**Which biaxial strain in the (001) plane gives TiO2 (Pbcn) the volume per atom we want**

At what biaxial strain in the (001) plane does the volume per atom of TiO2 (Pbcn) come to 9.991 Å³ (within 0.009 Å³)? To find out, we ran PBEsol calculations in VASP 6.6.1. Only a fixed set of settings is available for runs, namely -1.5, -1, -0.5 and 0 %.

At -1 %, the first calculation gives 10.049 Å³.

Running -1.5 % next gives 9.992 Å³. The choice of side comes from the fact that stretching a crystal usually gives it more volume, and the value before it was too high.

That meets the target: at -1.5 % we get 9.992 Å³, close enough to 9.991 Å³. It took two runs in total.